Among 8 crystals that contain germanium, we seek one with an elastic constant C13 of 22 GPa within 1 GPa. The elastic constant C13 is calculated for one candidate at a time with LDA in CP2K. Previously calculated values of the volume per atom are available for all candidates and are reported in the table that follows.

| candidate | structure | volume per atom (Å³) |
|---|---|---|
| GeBi2Te3S | R3m | 28.7 |
| GeBi2Se4 | R3m | 26.2 |
| GeAs2Te3S | R3m | 24.5 |
| Y2Ge2Te5 | P-3m1 | 29.3 |
| MgGeN2 | R3m | 11.7 |
| SiGe | wurtzite | 20.6 |
| GeSb2Te3S | R3m | 27.5 |
| GePbC2 | P-4m2 | 14.0 |

The choice of the next candidate is informed by earlier results for crystals that contain germanium, in which the elastic constant C13 tends to be lower where the volume per atom is larger.

Calculation of the elastic constant C13 of GeAs2Te3S, the first candidate, gives 31 GPa.

The value lies above the target. The next candidate, GeBi2Se4, has a larger volume per atom of 26.2 Å³ and gives 23 GPa.

This identifies the crystal sought, and no further candidates need to be examined.